At which share of Hf replaced by Zr does the Poisson's ratio of BaSrHf2O6 (Cmcm) reach 0.2602, within 0.0008? We answer this with MACE-MPA-0+D3(BJ) calculations in MACE 0.3.16. Keep in mind that runs can be done at 0, 25, 75 and 100 % and nowhere in between.

Start with 25 %: the result is 0.2626. That is too high, and one run does not show which way to go, so we try 75 %. It gives 0.2715. A linear estimate from the last two runs points to about 12 %, so we run at 0 %, the closest setting, and get 0.2600. This is within the tolerance, so the search stops here.

The table below lists all runs described above, in the order in which they were made.

<table>
<tr><th>share replaced (%)</th><th>Poisson's ratio</th></tr>
<tr><td>25</td><td>0.2626</td></tr>
<tr><td>75</td><td>0.2715</td></tr>
<tr><td>0</td><td>0.2600</td></tr>
</table>